The aim is a maximum zone-centre phonon frequency without LO shift of 1079.9 cm⁻¹, within 30.0 cm⁻¹, among 13 crystals that contain arsenic. Each candidate gets its own GFN1-xTB calculation in tblite.

Previous calculations give these volumes per atom for the candidates.

```
candidate,structure,volume per atom (Å³)
Al5InAs4P2,Pmm2,22.2
AlIn3As3P,P3m1,25.6
Al2Ga2As3P,Pm,22.5
GaB3As2N2,Cm,13.0
Ga2In2BiAs3,P3m1,28.4
BAs,zinc blende,13.1
Al3SbAsP3,Pmm2,22.6
B6AsN5,P-62m,9.8
GaAlAs2,P-4m2,22.8
Al3In2As3P2,R3m,23.3
B4AsN3,P-43m,7.7
Al4SbAs2P,P3m1,22.4
AlGa7As8,P-4m2,23.8
```

Previous data on crystals that contain arsenic link a larger volume per atom to a lower maximum zone-centre phonon frequency without LO shift in most cases, and that steers which candidate comes next.

Starting with AlIn3As3P, the result is 401.3 cm⁻¹. Too low. Next is BAs, which has a smaller volume per atom (13.1 Å³), giving 702.9 cm⁻¹. Since this falls short, a candidate with a smaller volume per atom is chosen: B4AsN3 (7.7 Å³), which returns 1085.6 cm⁻¹. That matches the target within tolerance, and the search ends with this crystal.